For 9 films with (001) faces, the question is which one reaches an ionisation energy of 8.997 eV within 0.200 eV. One candidate after another is calculated with HSE06@PBE, using GPAW. Before these calculations, all structures had been relaxed using PBEsol. The following table lists the band gap of each candidate, known from earlier calculations.

```
candidate,crystal structure,film,band gap (eV)
BaSiN2(001),Cmce,3.8 Å,2.40
Bi2Se3(001),Pnma,11.4 Å,1.65
CaSe(001),rock salt,5.9 Å,3.57
KSbF6(001),Fm-3m,9.0 Å,7.89
Si(001),diamond,"14.9 Å, H-capped",1.59
LiAlO2(001),P4_12_12,7.8 Å,5.45
ZrO2(001),I4_1/amd,13.3 Å,5.10
ZrSO(001),P2_13,11.4 Å,3.21
SiGeO4(001),C2,12.7 Å,4.78
```

Previous results show a trend within films with (001) faces: a larger band gap mostly goes with a higher ionisation energy. The search uses this to choose.

For the first candidate, CaSe(001), the ionisation energy comes out as 5.488 eV.

Since the result falls short of the target, the next candidate is LiAlO2(001), with a larger band gap of 5.45 eV. Its result is 7.628 eV.

Because the last result is too low, KSbF6(001) is chosen next for its larger band gap, 7.89 eV. It yields 11.628 eV.

The search ended without a match. Based on the results gathered and the rule that guided the search, the wanted crystal was expected to have a band gap between 5.45 eV and 7.89 eV, yet none of the untried candidates fell within that range. The closest result was that of LiAlO2(001), at 7.628 eV.